## Required biaxial strain in the (100) plane for a given volume per atom of HfWO5 (C2)

Goal: find the biaxial strain in the (100) plane that brings the volume per atom of HfWO5 (C2) to 12.85 Å³ within 0.03 Å³, using PBEsol calculations in VASP 6.6.1. For this check, calculations are possible at 0, +1.2, +2.4 and +3.6 % only, and I cannot add intermediate settings.

My first setting was 0 %, which gives 12.16 Å³. The value so far is too low. Since stretching a crystal usually gives it more volume, I moved to +1.2 %, which gave 12.39 Å³. A straight line through the last two runs reaches the target at about +3.6 %. The nearest available setting is +3.6 %, which gives 12.84 Å³. With 12.84 Å³ at +3.6 %, the target of 12.85 Å³ is met.